This section determines the share of C replaced by N for which C (R-3m) attains a lattice parameter a of 2.4545 Å, to within 0.0005 Å, using r2SCAN+rVV10 calculations in VASP 6.6.1. It should be kept in mind that the runs are restricted to the settings 0, 2, 3.12 and 6.25 %.

At 0 %, the first run gives a value of 2.4573 Å.
With the first run at an extreme setting and its value too high, all remaining choices lay on one side. Of these, 3.12 % was taken next. Its result was 2.4526 Å.
By a linear estimate from the two most recent runs, the target lies at about 1.9 %. The calculation at the nearest available setting, 2 %, gives 2.4542 Å.
This is within the tolerance, and the search ends here after three runs.

All runs described in this section appear in the following table, listed in the sequence in which they were made.

```
share replaced (%)   a (Å)
0                   2.4573
3.12                2.4526
2                   2.4542
```